## Locating a wanted band gap among crystals that contain yttrium

One candidate at a time, calculations with PBEsol in Quantum ESPRESSO determine the band gap until one of 13 crystals that contain yttrium gives 1.75 eV within 0.10 eV.

Each candidate already has a calculated mean nearest-neighbour distance from earlier work, listed here:

```
candidate         mean nearest-neighbour distance (Å)
YZn2 (P6_3/mmc)                                2.7791
Y2AlN3 (P-3m1)                                 2.2815
Y4GaSb (R-3m)                                  2.9598
YAl3N4 (Cmmm)                                  2.0814
YScN2 (P-4m2)                                  2.1493
YScN2 (P4/mmm)                                 2.3366
YSc2AlO6 (P-6m2)                               2.0117
Y3GaN4 (R-3m)                                  2.3369
YInS2 (R3m)                                    2.8102
Y3InN4 (Pm-3m)                                 2.4082
YVAl6 (Cmmm)                                   2.7308
Y2O3 (P6/mmm)                                  2.2754
YSb5O12 (R-3m)                                 2.0196
```

Earlier results for crystals that contain yttrium show that those with a larger mean nearest-neighbour distance mostly have a smaller band gap. This guides the choice of candidates.

The first result, for YScN2 (P4/mmm), is 0.00 eV.

The value is too low, so YSc2AlO6, with a smaller mean nearest-neighbour distance of 2.0117 Å, comes next and gives 3.47 eV.

By a linear estimate, the target corresponds to a mean nearest-neighbour distance of about 2.1727 Å. Of the candidates left, YScN2 (P-4m2) with 2.1493 Å comes closest and returns 1.73 eV.

The search ends here, after three runs, with this crystal as the answer.